# Matching a target mean nearest-neighbour distance among crystals that contain bromine

Among 12 crystals that contain bromine, which one comes to a mean nearest-neighbour distance of 2.7439 Å, within 0.0500 Å? To find out, PBEsol calculations are run in VASP, one crystal at a time. The mean atomic mass of each candidate is already known and is listed below.

| candidate | structure | mean atomic mass (u) |
|---|---|---|
| K3Ru2Br10O | I4/mmm | 70.90 |
| FeNiP2Br2 | Pm | 56.05 |
| SrAgSBr | P4/nmm | 76.86 |
| InAgBr4 | P2_1/c | 90.38 |
| CsRbSnI4Br2 | I-4m2 | 111.61 |
| CsKAgBiI4Br2 | I-4m2 | 115.63 |
| CsKBr2 | P4/mmm | 82.95 |
| Cs3RbI2Br2 | I4mm | 112.23 |
| Cs4CaPb3Br12 | Im-3m | 107.61 |
| Cs2NaLaBr2Cl4 | I4/mmm | 72.93 |
| CuPb2BrO2 | R-3m | 98.31 |
| CsGeI2Br | Pmmm | 107.85 |

In previous results for crystals that contain bromine, the mean nearest-neighbour distance is mostly larger when the mean atomic mass is higher. That trend guides which candidate to try. For Cs3RbI2Br2, the first candidate, the result is 3.7154 Å. Above the target. Next is Cs2NaLaBr2Cl4, with a mean atomic mass of 72.93 u, which is lower. The calculation gives 2.9763 Å. From the last two results, a straight line meets the target at a mean atomic mass of roughly 60.57 u. Among those left, FeNiP2Br2 is nearest with 56.05 u, and its result is 2.2544 Å. The linear estimate from the last two results is a mean atomic mass of about 67.50 u. The closest remaining candidate is K3Ru2Br10O (70.90 u). It gives 2.5386 Å. After four runs, the search ends without a match. The results so far, together with the rule that guided the search, place the wanted mean atomic mass between 70.90 u and 72.93 u, but none of the untried candidates falls in that range. The closest result was that of K3Ru2Br10O, at 2.5386 Å.